Searching films that contain indium for a chosen surface energy

In this example, the question is which of 12 films that contain indium has a surface energy of 0.295 J/m², within 0.040 J/m². We calculate the surface energy for one candidate at a time, using PBE in Quantum ESPRESSO 7.5. Since the mean nearest-neighbour distance of each candidate was calculated earlier, we can list it right away:

```
candidate	crystal structure	film	mean nearest-neighbour distance (Å)
YInN2(110)	P4/mmm	9.6 Å	2.338
Ga2In3As5(010)	Cm	4.2 Å	2.517
ScInO3(0001)	R-3	9.7 Å	2.076
InN(110)	zinc blende	5.3 Å	2.115
Sc2AlInN4(11-20)	P3m1	5.2 Å	1.980
In2Ni3Bi2(001)	C2/m	5.2 Å	2.577
InBi(001)	P4/nmm	20.1 Å	3.127
YSc2In2N5(110)	I4mm	9.4 Å	2.243
In4AuIr(11-20)	R-3m	4.6 Å	2.733
InGaZnO4(11-20)	R3m	8.4 Å	1.968
In2Ag(10-11)	P-3m1	5.4 Å	2.865
InSb(010)	Pmmn	9.1 Å	3.045
```

Earlier results for films that contain indium show that those with a larger mean nearest-neighbour distance mostly have a lower surface energy. We can use this to guide the choice. As a first try, In4AuIr(11-20) gives 0.697 J/m². That is too high, so next is a crystal with a larger mean nearest-neighbour distance: InBi(001), at 3.127 Å. It gives 0.181 J/m². Next, we draw a straight line through the last two results. It meets the target near a mean nearest-neighbour distance of 3.040 Å, so we take InSb(010), the closest remaining candidate at 3.045 Å, and get 0.310 J/m². At 0.310 J/m², InSb(010) meets the target, and the search is complete after three runs.